Setting the minimum direct gap of MoS2 (P6_3/mmc) by biaxial strain in the (0001) plane

For MoS2 (P6_3/mmc), I searched for the biaxial strain in the (0001) plane that gives a minimum direct gap of 1.437 eV, within 0.020 eV. The runs used LDA (VWN) in FLEUR. The geometries come from an earlier relaxation with PBE+D3(BJ). That is not the method behind the values here. The runs are limited to 0, +1.2, +2.4 and +3.6 %.

Starting at 0 %, I got 1.698 eV. My first run sat at the very end of the available settings. Its value came out too high. So the search can only move in one direction. I ran +1.2 % next. The result is 1.568 eV. A linear estimate through the last two runs points to about +2.4 %. +2.4 % is the nearest setting available, and it gives 1.448 eV. This is close enough to 1.437 eV. The search ends after three runs.